## Selection of a crystal from films that contain fluorine for a set surface energy

The aim was to find which of 10 films that contain fluorine had a surface energy of 0.653 J/m², within 0.020 J/m². The surface energy was calculated with WC in SIESTA for one candidate at a time.

Earlier calculations had already provided the mean nearest-neighbour distance for each candidate, as shown below.

| candidate | crystal structure | film | mean nearest-neighbour distance (Å) |
|---|---|---|---|
| CaHgI2F2(11-20) | R-3m | 7.8 Å | 2.449 |
| BaF2(111) | fluorite | 10.9 Å | 2.634 |
| LiAgF2(100) | Pmn2_1 | 9.4 Å | 1.957 |
| LuF3(11-20) | P-3m1 | 5.8 Å | 2.143 |
| SrF2(110) | fluorite | 10.2 Å | 2.447 |
| ZnSnF6(10-10) | R-3 | 7.6 Å | 1.956 |
| Na2LiF3(10-10) | P-3m1 | 11.0 Å | 2.072 |
| Cs4PF(100) | Pmn2_1 | 5.7 Å | 2.842 |
| LaOF(11-20) | R-3m | 4.0 Å | 2.289 |
| ZnF2(110) | rutile | 13.3 Å | 1.996 |

The choice of candidates was guided by earlier results for films that contain fluorine, in which the surface energy was mostly lower where the mean nearest-neighbour distance was larger.

The first candidate was LaOF(11-20), whose surface energy came out as 0.880 J/m². Being too high, the result led to the choice of BaF2(111), a crystal with a larger mean nearest-neighbour distance of 2.634 Å, which yielded 0.367 J/m². A straight line through the last two results put the target at a mean nearest-neighbour distance of about 2.442 Å. Of the candidates left, SrF2(110) came nearest, at 2.447 Å, and it gave 0.649 J/m². This result identified the crystal that had been sought, after three runs.